The question here is at which share of Al replaced by Ga the lattice parameter a of AlAs (zinc blende) reaches 5.744 Å, within 0.001 Å. I answer it with calculations using PBE in VASP. Runs are possible only at the following settings: 0, 25, 50 and 75 %.

First run: at 50 %, the value is 5.740 Å.

This is below the target. To see how the value responds, I run at 75 % as well and get 5.744 Å. This meets the target of 5.744 Å within the tolerance, which ends the search.